# Setting biaxial strain in the (001) plane so that Al4Co2PtRu (Cmmm) has the wanted density

PBEsol calculations in GPAW 26.7.0 are used to find the biaxial strain in the (001) plane at which Al4Co2PtRu (Cmmm) has a density of 8.720 g/cm³, to within 0.006 g/cm³. Only the settings -1.5, -1, -0.5 and 0 % are open for runs.

Run 1 at -0.5 % yields 8.683 g/cm³.

The value so far is too low. Since stretching a crystal usually lowers its density, the next setting is -1.5 %, which gives 8.762 g/cm³.

The last two points put the target near -0.97 % on a straight line. Run at -1 %, the nearest available, gives 8.723 g/cm³.

That is near enough to 8.720 g/cm³, so the search ends after three runs.